Among 13 crystals that contain germanium, I searched for one with a maximum zone-centre phonon frequency without LO shift of 251.7 cm⁻¹, within 30.0 cm⁻¹. The calculations used PET-OMAD-S in UPET 0.3.1, one candidate per run. Here is the mean nearest-neighbour distance of each candidate, taken from earlier calculations.

```
candidate   structure  mean nearest-neighbour distance (Å)
TiNbSi2Ge2         C2                                2.578
Si3GeSnC3         R3m                                1.982
Ge5As3          Pm-3m                                2.671
ZrTi3Ge2         I4mm                                2.674
Ge5SnN8            Pm                                1.851
NbSiGeC          P3m1                                2.095
SiGe5            Imm2                                2.417
Ta4GeC3         P-43m                                2.144
SiGe           P6_3mc                                2.392
Hf3GeSnC3         R3m                                2.197
GeSnSb4Te8         Cm                                2.872
GeSn2N4            Pm                                1.940
Si3Ge2SnN8         Pm                                1.788
```

The choice was guided by earlier results for crystals that contain germanium. In those, a larger mean nearest-neighbour distance mostly came with a lower maximum zone-centre phonon frequency without LO shift.

I started with Ta4GeC3, which gives 682.7 cm⁻¹. The value is too high. Next came Ge5As3, with a larger mean nearest-neighbour distance of 2.671 Å. That gives 163.4 cm⁻¹. The last two results, on a straight line, reach the target at a mean nearest-neighbour distance near 2.581 Å. Among the candidates left, TiNbSi2Ge2 is nearest with 2.578 Å. It comes out at 362.6 cm⁻¹. The short answer is that the search found nothing. In total it took three runs. Based on what we computed and on the search rule, the mean nearest-neighbour distance we need lies between 2.578 Å and 2.671 Å. I went through the candidates we had not tried yet. None of them has a mean nearest-neighbour distance in that range. The best we got was 163.4 cm⁻¹, for Ge5As3.